For Nb6PbS16 (Amm2), the question is which pressure gives a lattice parameter c of 16.9079 Å within 0.0200 Å. It is answered with PBEsol calculations, run in the unnamed plane-wave code. For this question the available settings are 0, 1, 2 and 4 GPa. No other values can be computed.

The result of the first run, at 0 GPa, is 17.1085 Å. Here the value is too high, and pressure usually shortens the lattice parameters. This points to 1 GPa as the next setting, which yields 16.9897 Å. Following a straight line through the last two runs, the target lies near 1.7 GPa. The next run uses 2 GPa, the nearest setting, and gives 16.9013 Å. This is within the tolerance of the target, so the search ends after three runs.